## Searching crystals that contain tin for a target maximum zone-centre phonon frequency without LO shift

Using PET-OMat-S in UPET 0.3.1, we calculate the maximum zone-centre phonon frequency without LO shift of candidates from a set of 8 crystals that contain tin, one at a time, until one lies within 20.0 cm⁻¹ of 792.9 cm⁻¹. For each candidate, the bulk modulus is known from previous calculations:

| candidate | bulk modulus (GPa) |
|---|---|
| Si5Sn2C (Cmm2) | 81.1 |
| Co2CuAuSn2 (P-3m1) | 131.4 |
| Si3SnC4 (P-43m) | 179.5 |
| Y2InPdSn4 (P4/mmm) | 64.7 |
| Re3SnC (Pm-3m) | 275.8 |
| TaSnS8 (P422) | 42.0 |
| Li2La2Si2Sn (Cmc2_1) | 55.3 |
| Ge2SnTe2Se (P-3m1) | 45.7 |

Within crystals that contain tin, earlier results link the two properties. Crystals with a higher bulk modulus mostly have a higher maximum zone-centre phonon frequency without LO shift, and we pick the next candidate with this in mind.

First we calculate TaSnS8 and get 407.2 cm⁻¹.

That is too low, so we move to a crystal with a higher bulk modulus: Si3SnC4, at 179.5 GPa. It gives 785.4 cm⁻¹.

With this result, the crystal we were after has been found.